Finding a wanted transverse speed of sound among crystals that contain manganese

Using PET-OMat-S in UPET 0.3.1, I calculate the transverse speed of sound of one candidate at a time until one of 13 crystals that contain manganese reaches 2.301 km/s, within 0.070 km/s. From earlier calculations I already know the mean nearest-neighbour distance of each candidate:

\begin{tabular}{lrr}
\hline
candidate & structure & mean nearest-neighbour distance (Å) \\
\hline
TiMnAlPt & F-43m & 2.6114 \\
MnCr3Co4Ge4 & C2/m & 2.4074 \\
ZrMnOsMo & I-4m2 & 2.7291 \\
La3MnBr3 & Pm-3m & 3.0337 \\
KMnP2S7 & C2 & 2.2075 \\
Mn2AlCo4Ge & P4/mmm & 2.4705 \\
YHf3Mn3Ge6 & P6mm & 2.6140 \\
LaMn4Ga8 & I4/mmm & 2.6651 \\
MgMn6Ge5Sn & P-6m2 & 2.5548 \\
Li2MnFeO4 & P2 & 2.0105 \\
Sc3MnS4 & Pm-3m & 2.6018 \\
LaMnPb2 & I4/mmm & 3.1076 \\
TaMnAlNi & F-43m & 2.5909 \\
\hline
\end{tabular}

Earlier results for crystals that contain manganese show that those with a larger mean nearest-neighbour distance mostly have a lower transverse speed of sound. I use this to guide my choice. The first candidate is Mn2AlCo4Ge. Its transverse speed of sound comes out as 3.628 km/s. That is too high, so I turn to a crystal with a larger mean nearest-neighbour distance: La3MnBr3, whose mean nearest-neighbour distance is 3.0337 Å. It gives 1.954 km/s. Since the value is too low, I choose a crystal with a smaller mean nearest-neighbour distance, namely ZrMnOsMo at 2.7291 Å. Its result is 2.293 km/s. So this is the crystal the search was after, and I stop here.